The goal is the biaxial strain in the (001) plane that brings the volume per atom of HfTiO4 (Pc) to 10.85 Å³, with a tolerance of 0.01 Å³. The runs use PET-OMat-S in UPET 0.3.1. Our setup supports runs at -2.4, -1.6, -0.8 and 0 % only.

A first run at -2.4 % returns 10.76 Å³. The value so far is too low. Since stretching a crystal usually gives it more volume, the search moves to -0.8 %, which gives 10.94 Å³. A straight line through the last two runs reaches the target at about -1.60 %. The nearest available setting is -1.6 %, which gives 10.85 Å³. That is within the tolerance, which ends the search after three runs.